## A search of crystals that contain molybdenum for a given formation energy

Which of the 9 crystals that contain molybdenum has a formation energy of -0.70 eV/atom? A result within 0.02 eV/atom is accepted, and the formation energy is obtained for each candidate separately from LDA calculations in SIESTA 5.4.2.

Values of mean atomic mass, already available for all candidates, are listed here.

```json
[
  {"candidate": "W2Mo", "structure": "Fmmm", "mean atomic mass (u)": 154.5},
  {"candidate": "ZrTiMoC", "structure": "P-6m2", "mean atomic mass (u)": 61.8},
  {"candidate": "WMoSi2Ge2", "structure": "Amm2", "mean atomic mass (u)": 80.2},
  {"candidate": "TaMo3Te8", "structure": "P-6m2", "mean atomic mass (u)": 124.1},
  {"candidate": "Nb2WMo2", "structure": "C2/m", "mean atomic mass (u)": 112.3},
  {"candidate": "Mo2Te3Se", "structure": "P3m1", "mean atomic mass (u)": 108.9},
  {"candidate": "WMoSe4", "structure": "Pm", "mean atomic mass (u)": 99.3},
  {"candidate": "NbMo3S8", "structure": "P-6m2", "mean atomic mass (u)": 53.1},
  {"candidate": "PtMoTeSe3", "structure": "P3m1", "mean atomic mass (u)": 109.3}
]
```

For crystals that contain molybdenum, earlier results indicate that the formation energy is mostly higher where the mean atomic mass is higher. This trend is used in choosing the next candidate.

The first candidate is WMoSi2Ge2, and its formation energy is found to be -0.27 eV/atom. A value above the target calls for a crystal with a lower mean atomic mass. The choice falls on NbMo3S8 (53.1 u), which yields -1.22 eV/atom. The linear estimate from the last two results is a mean atomic mass of about 67.9 u. Since ZrTiMoC, at 61.8 u, is the closest candidate remaining, it is calculated next, giving -0.29 eV/atom. On the basis of the results obtained and the rule used to guide the search, the required crystal is expected to have a mean atomic mass between 53.1 u and 61.8 u. None of the candidates not yet calculated falls within this interval. The closest value found is that of ZrTiMoC, -0.29 eV/atom, and the search is therefore ended after three runs.